For InSb (wurtzite), the biaxial strain in the (0001) plane was sought at which the maximum zone-centre phonon frequency without LO shift equalled 169.5 cm⁻¹ to within 0.7 cm⁻¹. All runs used PBE in CP2K. No runs could be made outside the settings -1.6, -0.8, 0, +0.8 and +1.6 %.

The search started at -1.6 %, which gave 172.2 cm⁻¹.

The search started from an end setting, where the value was found to be too high. This left settings on one side only. 0 % followed and yielded 166.7 cm⁻¹.

By linear estimate from the two latest runs, the target lay near -0.81 %. The next run used -0.8 % and gave 169.6 cm⁻¹.

The result met the target of 169.5 cm⁻¹ within the tolerance, so no further runs were made.